**Finding the right pressure for the lattice parameter b of TaAsO4 (Cmmm)**

The goal is to find the pressure at which the lattice parameter b of TaAsO4 (Cmmm) comes to 6.812 Å, give or take 0.004 Å. The tool for this is PBEsol, run in VASP 6.6.1. The calculations could be run only at 0, 1.5, 3 and 4.5 GPa.

A first run at 0 GPa returns 6.898 Å. The result is too high. Basic physics says that pressure usually shortens the lattice parameters. This makes 3 GPa the sensible next setting. It returns 6.836 Å. Following a straight line through the last two points leads to about 4.2 GPa. The nearest setting on offer is 4.5 GPa, and it yields 6.809 Å. It lies within the tolerance of the target. No further run is needed.